## Screening of crystals of space group I4/mmm for a target elastic constant C33

Which of 11 crystals of space group I4/mmm has an elastic constant C33 of 214.81 GPa, to within 20.00 GPa, is determined by calculating one candidate after another with PET-OMAD-S in UPET. For each candidate, the mean nearest-neighbour distance has been obtained in earlier calculations. These values are collected in the table below.

| candidate | mean nearest-neighbour distance (Å) |
|---|---|
| VRh8 | 2.62 |
| Ti2MoN3 | 2.09 |
| TaGa3 | 2.67 |
| Cd2SnS3 | 2.69 |
| YSc2InN4 | 2.29 |
| YSc2BN4 | 1.88 |
| YSc2AlN4 | 2.14 |
| Al4Ag3 | 2.80 |
| YSc2GaN4 | 2.17 |
| BaLi2Ga2 | 2.74 |
| Sc3InN4 | 2.23 |

Earlier results for crystals of space group I4/mmm show that those with a larger mean nearest-neighbour distance mostly have a lower elastic constant C33. This was used to guide the choice of candidates.

For Cd2SnS3, the first candidate, the elastic constant C33 is calculated to be 136.74 GPa.

A crystal with a smaller mean nearest-neighbour distance is required because the result lies below the target. VRh8, with a mean nearest-neighbour distance of 2.62 Å, is calculated next and gives 431.08 GPa.

A linear estimate from the two most recent results points to a mean nearest-neighbour distance of about 2.67 Å. The nearest remaining candidate is TaGa3, with 2.67 Å, for which 248.71 GPa is obtained.

The search for a crystal with 214.81 GPa was ended after three runs. The results indicate that such a crystal should have a mean nearest-neighbour distance between 2.67 Å and 2.69 Å, yet the untried candidates all lie outside this range. The closest result is that of TaGa3, 248.71 GPa.